Objective: an ionisation energy of 3.922 eV ± 0.090 eV among 12 films with (010) faces. Method: PBEsol in VASP 6.6.1, one candidate per run.

The candidates and their band gaps, as obtained in earlier calculations, are listed here.

```
candidate,crystal structure,film,band gap (eV)
AlGa5P6(010),Cm,17.3 Å,0.95
Cd5HgTe3Se3(010),Cm,20.0 Å,0.52
LiC(010),Immm,12.1 Å,2.61
NbNO(010),P2_1/c,7.5 Å,0.87
GaInN2(010),Cm,10.1 Å,0.84
Sn2Sb2Te5(010),Cm,12.4 Å,0.42
Al2Ga3Sb4As(010),Cm,4.3 Å,1.20
Ga3In2As5(010),Cm,4.1 Å,1.49
MgZn3SeS3(010),Cm,7.8 Å,2.63
Mg3NiC4(010),Immm,8.6 Å,0.27
AgBi2S3Cl(010),P2_1/m,4.0 Å,1.52
Mg2ZnHgSe4(010),Cm,4.2 Å,2.34
```

Guiding rule, from earlier results for films with (010) faces: the band gap and the ionisation energy mostly rise together, so a larger band gap points to a higher ionisation energy.

Ga3In2As5(010) is calculated first and gives 5.173 eV.

Since the result is above target, Sn2Sb2Te5(010) is chosen for its smaller band gap of 0.42 eV. It gives 4.499 eV.

This is too high, so a crystal with a smaller band gap is next: Mg3NiC4(010), with 0.27 eV. It gives 3.928 eV.

The value agrees with 3.922 eV within tolerance, which identifies this crystal as the one being searched for.